A crystal with a chosen minimum direct gap from among crystals of space group C2/m

The question here is which of 13 crystals of space group C2/m has a minimum direct gap of 0.94 eV, within 0.20 eV. The minimum direct gap is calculated with r2SCAN in the unnamed plane-wave code, for one candidate at a time. The table below gives the formation energy of every candidate, taken from earlier calculations.

| candidate | formation energy (eV/atom) |
|---|---|
| BeSn2Pb3Te6 | -0.28 |
| GaInAg2O4 | -1.30 |
| Sc2AlN3 | -1.81 |
| SnPb3Te4 | -0.45 |
| SrCaCd4P4 | -0.73 |
| ZrSiGe2O8 | -2.46 |
| YNbO4 | -3.35 |
| SnPb3S4 | -0.62 |
| Cd2Bi2O7 | -0.92 |
| SnPb3Se4 | -0.61 |
| Ba2YTaO6 | -3.48 |
| Mg4Zn3O7 | -2.36 |
| ZrGeO4 | -2.67 |

Earlier results for crystals of space group C2/m show that those with a higher formation energy mostly have a smaller minimum direct gap. This guides the choice among the candidates. A first calculation, for SrCaCd4P4, gives 1.25 eV. Being too high, this points towards a higher formation energy. The candidate SnPb3Te4, with a formation energy of -0.45 eV/atom, gives 0.78 eV. That agrees with 0.94 eV within the tolerance, so this crystal is the one we were looking for.